Using PBE in Quantum ESPRESSO 7.5, we calculate the formation energy of 9 crystals of space group C222_1 one by one until we find a formation energy of -0.3186 eV/atom within 0.0500 eV/atom.

As a guide we use the mean atomic mass, known for all candidates and listed below.

| candidate | mean atomic mass (u) |
|---|---|
| GaIn2P3 | 65.4 |
| Ti3MoN2 | 44.6 |
| AlGaBP3 | 33.4 |
| AlGaBN3 | 24.9 |
| In3SbP2 | 88.0 |
| AlGaBAs3 | 55.4 |
| AlGaBSb3 | 78.8 |
| Si2Ge3Pb | 80.2 |
| Li2CdGeO4 | 32.9 |

Earlier results for crystals of space group C222_1 show that those with a higher mean atomic mass mostly have a higher formation energy. We use this to decide which candidate to try next.

1. Our first candidate, AlGaBN3, gives -0.8234 eV/atom.
2. As the value falls short of the target, the next candidate is chosen with a higher mean atomic mass. This is Ti3MoN2 (44.6 u), which yields -1.0819 eV/atom.
3. Here the trend breaks down: Ti3MoN2 ends up further from the target. We keep in mind that the mean atomic mass is only a rough guide and continue. With the value too low, the next choice is AlGaBSb3, which has a higher mean atomic mass of 78.8 u and gives 0.0943 eV/atom.
4. Fitting a straight line to the last two results points to a mean atomic mass of about 66.8 u. The nearest candidate left is GaIn2P3 with 65.4 u, and we find -0.2871 eV/atom.

This is the crystal that meets the target of -0.3186 eV/atom, so the search is complete.